### Finding the biaxial strain in the (0001) plane that gives AlInSbP (R3m) its desired strain normal to the plane

The aim here is to find the biaxial strain in the (0001) plane at which AlInSbP (R3m) attains a strain normal to the plane of 0.9 %, to within 0.1 %. The answer comes from calculations with r2SCAN, run in VASP. Calculations are available only at the following settings: -2, -1, +1 and +2 %.

The first run, at +2 %, gives -1.0 %. It is well established that a crystal that is stretched in a plane usually gets thinner across it. As the current result was too low, the setting -1 % was the sensible next choice, and it returned 0.5 %. The two latest results, joined by a straight line, suggest about -1.8 %. At -2 %, the closest available value, the calculation gives 1.1 %. This search finds no suitable setting. The results for the neighbouring settings -2 % and -1 % enclose 0.9 %, though neither comes within the tolerance. The nearer result belongs to -2 %, at 1.1 %, and a linear interpolation between the pair meets the target at about -1.7 %.